**Biaxial strain in the (100) plane as a control on the volume per atom of YSc4InN6 (Cm)**

Our target is a volume per atom of 11.7 Å³ for YSc4InN6 (Cm), within 0.1 Å³. We vary the biaxial strain in the (100) plane and calculate each setting with PET-OMAD-S in UPET. The answer has to come from a fixed set of settings, because runs are possible only at -1, 0, +1 and +2 %.

At 0 %, our first run yields 11.9 Å³.

So far the result is too high. We know that stretching a crystal usually gives it more volume. This points us to −1 %, and the run there gives 11.7 Å³.

We are now within the tolerance, so no further run is needed. The search takes two runs in total.